**Tuning the uniaxial stress of Si4SnC5 (P3m1) by strain along [0001] under uniaxial stress**

At which strain along [0001] under uniaxial stress does the uniaxial stress of Si4SnC5 (P3m1) reach -3.5 GPa, within 0.8 GPa? GFN1-xTB calculations in tblite answer this. Calculations are limited to the settings -2, -1, +1 and +2 %.

Starting point: -2 %, giving -8.1 GPa. So far the result is too low, and more stretching needs more tensile stress. The search therefore moves to -1 % and obtains -4.0 GPa. The result is close enough to -3.5 GPa, and the search ends here.